Li2Te (antifluorite): setting the minimum direct gap by varying the pressure

A minimum direct gap of 4.447 eV, within 0.020 eV, is targeted for Li2Te (antifluorite) by varying the pressure. All runs were made in VASP with mBJ. Structural relaxation was done separately with PBEsol, and the relaxed structures were used as input. Calculations can be carried out at 0, 1.5, 3 and 4.5 GPa only.

A first calculation was made at 0 GPa, giving 4.242 eV. 3 GPa was taken next, giving 4.620 eV. This follows because the first run, made at an extreme setting, was too low, so only settings on one side were left. The linear estimate based on the last two points is about 1.6 GPa. Since 1.5 GPa is the nearest setting that can be used, it was run next and yields 4.443 eV. The result is close enough to the target of 4.447 eV, and three runs were needed in total.